Task: among 14 films with (100) faces, find one with an electron affinity of 0.637 eV, within 0.100 eV. Each candidate is calculated separately with r2SCAN in GPAW 26.7.0. From earlier calculations, the band gap is already known for each candidate:

```
candidate        crystal structure             film  band gap (eV)
ZrHfS4(100)                  I-4m2            7.6 Å           1.06
In5Sb3P2(100)                 Imm2            6.6 Å           0.61
Cd3Se2S(100)                  Imm2            6.5 Å           1.94
Si5Ge(100)                    Imm2  7.8 Å, H-capped           1.41
ZnCdTe2(100)                Pmn2_1            6.8 Å           2.39
Sr2HfSnO6(100)                I4/m           11.4 Å           3.27
Zn2AgBO4(100)                I-42m           11.8 Å           1.06
BaClF(100)                  P4/nmm           10.9 Å           5.64
GeSnO4(100)                  I-4m2            5.8 Å           1.78
YClO(100)                   P4/nmm            9.7 Å           4.88
AlGa2Sb2As(100)               Imm2            6.4 Å           0.21
InHO2(100)                  Pmn2_1            6.7 Å           2.23
BaCdAsF(100)                P4/nmm            4.4 Å           1.08
Tl2CdGeTe4(100)              I-42m            4.2 Å           0.84
```

For films with (100) faces, the band gap and the electron affinity mostly move in opposite directions in earlier results, with a larger band gap going with a smaller electron affinity. The choice below follows this. As a first candidate, ZnCdTe2(100) gives 3.314 eV. That is too high, so the next candidate should have a larger band gap: BaClF(100), with 5.64 eV. It gives 0.666 eV. The search among the candidates therefore ends with this crystal, whose result lies within the tolerance.